The aim is to find the strain along [0001] under uniaxial stress at which Sr3V2O8 (R-3m) attains a mean nearest-neighbour distance of 1.890 Å, to within 0.001 Å. Calculations with r2SCAN in the unnamed code provide the answer. We restrict the runs to -1.2, 0, +1.2 and +2.4 %, and no intermediate settings are computed.

The search starts at 0 %, where the result is 1.883 Å.

The current result is too low, and stretching a crystal usually moves its atoms apart. The next run therefore uses +1.2 % and yields 1.889 Å. This meets the target of 1.890 Å within the tolerance, so no further runs are needed.